Using r2SCAN in VASP, we determine at which biaxial strain in its plane the mean nearest-neighbour distance of NbSn2BiO6 (single layer) comes to 2.0789 Å, within 0.0010 Å. The runs were limited to 0, +0.8, +1.6 and +3.2 %, and any answer has to be chosen from among these settings.

We begin at 0 %, where the calculation gives 2.0678 Å. The value so far is too low. Since stretching a crystal usually moves its atoms apart, the next setting to try is +1.6 %, which gives 2.0783 Å. The value is within the tolerance, which completes the search after two runs.